Among 11 germanium-doped crystals, a crystal with a substitution energy of 1.164 eV, within 0.050 eV, was sought. Candidates were calculated one after another with PET-OMat-S in UPET.

The following table gives the change in volume per atom of the candidates, as found in earlier calculations.

| candidate | crystal structure | defect | change in volume (%) |
|---|---|---|---|
| Ga5InP6 | P3m1 | Ge-doped, cell of 36 atoms | 0.13 |
| AlPtMo6 | Pm-3 | Ge-doped, cell of 32 atoms | -0.02 |
| Ga5As4P | Imm2 | Ge-doped, cell of 30 atoms | 0.10 |
| AlAs | I-4m2 | Ge-doped, −1% biaxial strain in the (001) plane, cell of 54 atoms | 0.30 |
| Ga2Ag2TeS3 | C2 | Ge-doped, cell of 32 atoms | 0.60 |
| Hf2Ru2AsP | P-6 | Ge-doped, cell of 36 atoms | 0.09 |
| TaNbAl6 | Cmmm | Ge-doped, cell of 32 atoms | -0.02 |
| GaSb | zinc blende | Ge-doped, cell of 32 atoms | 0.59 |
| In4PN3 | P-43m | Ge-doped, cell of 32 atoms | 1.08 |
| Ti3Ta3Al2C4 | P3m1 | Ge-doped, cell of 48 atoms | -0.28 |
| Ti3PbO7 | P2_1/m | Ge-doped, cell of 44 atoms | -0.98 |

Earlier results for germanium-doped crystals had shown that those with a larger change in volume per atom mostly had a higher substitution energy. This guided the choice of candidates.

1. Calculation began with Ge-doped AlPtMo6, whose substitution energy came out at 0.216 eV.
2. The result fell short of the target, and Ge-doped In4PN3, whose change in volume per atom was 1.08 %, was chosen for its larger change in volume per atom. It gave 2.015 eV.
3. The linear estimate from the last two results pointed to a change in volume per atom of about 0.56 %, and Ge-doped GaSb, whose change in volume per atom was 0.59 %, came closest of the remaining crystals. It gave 0.737 eV.
4. Following a straight line through the two latest results, the target lay at a change in volume per atom of about 0.75 %. Ge-doped Ga2Ag2TeS3, at 0.60 %, was the nearest of those left and gave 1.491 eV.

The search ended without a match. From the results so far and the rule that guided the search, the wanted crystal was expected to have a change in volume per atom between 0.59 % and 0.60 %, but none of the untried candidates fell in that range. The closest result was that of Ge-doped Ga2Ag2TeS3, at 1.491 eV.